This section determines, by PBEsol calculations in Quantum ESPRESSO 7.5, the biaxial strain in the (11-20) plane for which the density of WMoN2 (P-3m1) is 12.87 g/cm³, within 0.03 g/cm³. The admissible settings for a run are limited to -2, -1, 0, +1 and +2 %.

The search begins at +1 %, where the result is 12.80 g/cm³. At this stage the result was too low. It is known that stretching a crystal usually lowers its density. Accordingly, the search moved to −1 %, where the calculated value was 13.12 g/cm³. The results at −1 % and +1 % bracket the target. The intermediate setting 0 % gives 12.96 g/cm³. No setting was found. The results for 0 % and +1 % enclose the target of 12.87 g/cm³ without either lying within the tolerance. A straight line between them meets the target at about +0.6 %. Of the two, +1 % gives the nearer value, 12.80 g/cm³.